Among 8 crystals that contain indium, one with a longitudinal speed of sound of 6.16 km/s within 0.10 km/s is sought. SevenNet-0 calculations in SevenNet treat one candidate at a time.

Earlier calculations give the mean nearest-neighbour distance of each candidate, listed below.

| candidate | structure | mean nearest-neighbour distance (Å) |
|---|---|---|
| Al3InSn2O8 | Cm | 1.92 |
| ScAlInBiO6 | R3 | 2.04 |
| GaInAg2Se4 | P222_1 | 2.56 |
| Ga5InAs6 | R3 | 2.51 |
| InCuAgRh | Pmmm | 2.78 |
| YScAlInO6 | R3 | 2.02 |
| Al4InN5 | R3m | 1.92 |
| AlInO3 | R-3 | 1.95 |

In earlier results for crystals that contain indium, those whose mean nearest-neighbour distance is larger mostly have a lower longitudinal speed of sound. The selection follows this rule, restricted to crystals that contain indium.

1. Starting with Ga5InAs6, the calculated longitudinal speed of sound is 4.12 km/s.
2. Below target, so a smaller mean nearest-neighbour distance is needed. ScAlInBiO6, at 2.04 Å, gives 5.60 km/s.
3. The result falls short of the target. Next is Al4InN5, whose mean nearest-neighbour distance is smaller at 1.92 Å, and it gives 8.52 km/s.
4. A straight line through the last two results puts the target at a mean nearest-neighbour distance of about 2.02 Å. YScAlInO6 comes nearest among those left (2.02 Å) and gives 6.70 km/s.

Search ended without a match. The results so far and the search rule place the wanted crystal at a mean nearest-neighbour distance between 2.02 Å and 2.04 Å, but none of the untried candidates falls in that range. The closest result was that of YScAlInO6, at 6.70 km/s.